Screening crystals that contain gallium for a chosen minimum optical phonon frequency

There are 14 crystals that contain gallium to choose from. We want a minimum optical phonon frequency of 32 cm⁻¹, with a tolerance of 5 cm⁻¹. The unnamed code computes one candidate at a time with PBEsol.

The volume per atom of every candidate is known from earlier calculations. It is shown below.

```json
[
  {"candidate": "Ga3AsPN (P3m1)", "volume per atom (Å³)": 17.880},
  {"candidate": "Ga2InN3 (I-4m2)", "volume per atom (Å³)": 12.642},
  {"candidate": "Al3Ga2AsP4 (R3m)", "volume per atom (Å³)": 20.794},
  {"candidate": "Ga3CuAs2Se2 (P-4m2)", "volume per atom (Å³)": 22.120},
  {"candidate": "AlGa2AsN2 (Imm2)", "volume per atom (Å³)": 14.200},
  {"candidate": "GaIn3P4 (R3m)", "volume per atom (Å³)": 24.063},
  {"candidate": "Ga3AlN4 (P3m1)", "volume per atom (Å³)": 11.148},
  {"candidate": "Al3Ga2InAs6 (Pm)", "volume per atom (Å³)": 23.600},
  {"candidate": "Ga3In2As5 (R3m)", "volume per atom (Å³)": 24.859},
  {"candidate": "GaIn3N4 (R3m)", "volume per atom (Å³)": 14.458},
  {"candidate": "GaIn3As4 (R3m)", "volume per atom (Å³)": 26.817},
  {"candidate": "Ga4CN2O (I-42m)", "volume per atom (Å³)": 11.754},
  {"candidate": "GaAlN2 (P4/mmm)", "volume per atom (Å³)": 8.866},
  {"candidate": "MnGaPt2 (Heusler)", "volume per atom (Å³)": 14.424}
]
```

For crystals that contain gallium, volumes per atom and minimum optical phonon frequencies mostly move in opposite directions in earlier results. So a larger volume per atom points to a lower minimum optical phonon frequency. The choice follows this rule.

The first candidate is MnGaPt2. Its minimum optical phonon frequency comes out as 76 cm⁻¹. The result lies above the target. So we move to a larger volume per atom. Al3Ga2AsP4, with 20.794 Å³, gives 55 cm⁻¹. This is too high. So a crystal with a larger volume per atom comes next. That is Al3Ga2InAs6, with a volume per atom of 23.600 Å³. It gives 45 cm⁻¹. The value is too high. We choose Ga3In2As5, whose volume per atom is larger, at 24.859 Å³. It returns 34 cm⁻¹. The result meets 32 cm⁻¹. So this crystal is the answer.